We search for the biaxial strain in the (001) plane at which the volume per atom of BaCu2Se2 (I4/mmm) equals 21.93 Å³ within 0.02 Å³, using PBE in GPAW. Runs can only be done at -1.5, -1, -0.5 and 0 %. Nothing in between is available.

We start at 0 % and obtain 22.07 Å³.

We know that stretching a crystal usually gives it more volume. With the value so far too high, the next setting to try is −0.5 %. It gives 21.94 Å³.

That is close enough to the target of 21.93 Å³, so the search stops here after two runs.